Which of the chlorine-doped crystals has the wanted substitution energy?

The goal here is to find, among 10 chlorine-doped crystals, a crystal with a substitution energy of 1.91 eV, within 0.20 eV. Each candidate is calculated separately with PBE in the unnamed code. We start from the change in volume per atom of each candidate, which earlier calculations have already provided:

\begin{tabular}{lrrr}
\hline
candidate & crystal structure & defect & change in volume (\%) \\
\hline
SrCa2Cu3O6 & Cmmm & Cl-doped, cell of 24 atoms & 5.773 \\
Hf2W2C3 & R-3m & Cl-doped, cell of 28 atoms & 3.295 \\
Zr5C2N3 & R-3m & Cl-doped, cell of 40 atoms & 1.838 \\
TaWO4 & P-42\_1m & Cl-doped, cell of 24 atoms & 3.811 \\
Mo6SnS8 & R-3 & Cl-doped, cell of 30 atoms & 0.721 \\
Mg3AlGaO6 & R3m & Cl-doped, cell of 44 atoms & 4.298 \\
Mg4ZnO5 & R-3m & Cl-doped, cell of 40 atoms & 4.975 \\
Zr2SnC & P6\_3/mmc & Cl-doped, cell of 32 atoms & 1.640 \\
Cu3Se2S & Cmcm & Cl-doped, cell of 36 atoms & 0.577 \\
ZrHfAl4C5 & R3m & Cl-doped, cell of 33 atoms & 3.038 \\
\hline
\end{tabular}

Earlier results for chlorine-doped crystals show that those with a larger change in volume per atom mostly have a higher substitution energy. We use this to guide the choice of the next candidate. We begin with Cl-doped Cu3Se2S. Its substitution energy comes out as 0.19 eV. The value lies below the target. We therefore choose a crystal with a larger change in volume per atom, namely Cl-doped Zr2SnC (1.640 %), which gives 1.65 eV. The linear estimate from the last two results is a change in volume per atom of about 1.829 %. The closest remaining candidate is Cl-doped Zr5C2N3, with 1.838 %, and it yields 1.89 eV. Since this is close enough to 1.91 eV, we have found the crystal and stop here after three runs.